# Screening of films with (110) faces for density of states near the Fermi level

The objective is to find, among 12 films with (110) faces, a crystal whose density of states near the Fermi level is 0.714 states/eV per atom within 0.030 states/eV per atom. Each candidate is calculated separately with PBEsol in GPAW 26.7.0.

The candidates and their mean nearest-neighbour distance, as obtained in earlier calculations, are listed in the table below.

```
candidate,crystal structure,film,mean nearest-neighbour distance (Å)
Cu(110),fcc,8.8 Å,2.468
Rh(110),–,"8 Å, Rh at the surface",2.576
TiC(110),rock salt,7.6 Å,2.099
CdO(110),rock salt,6.6 Å,2.238
AuPt(110),P4/mmm,9.9 Å,2.784
InAgAu(110),half-Heusler,11.3 Å,2.736
TiFe(110),–,"12 Å, Fe at the surface",2.478
Al2Cu(110),antifluorite,10.1 Å,2.474
WSiGe(110),I4mm,13.8 Å,2.566
InP(110),rock salt,7.7 Å,2.616
ZrSi(110),Cmcm,14.0 Å,2.561
Ti2ZnSi(110),Pmmm,8.9 Å,2.619
```

Earlier results for films with (110) faces show that those with a larger mean nearest-neighbour distance mostly have a higher density of states near the Fermi level. This guides the choice of the next candidate.

1. The first candidate is CdO(110), whose density of states near the Fermi level comes out as 0.207 states/eV per atom.
2. With the result too low, a candidate with a larger mean nearest-neighbour distance is selected, namely TiFe(110) at 2.478 Å. It yields 0.718 states/eV per atom.

This crystal matches the target of 0.714 states/eV per atom within the tolerance. The search ends after two runs.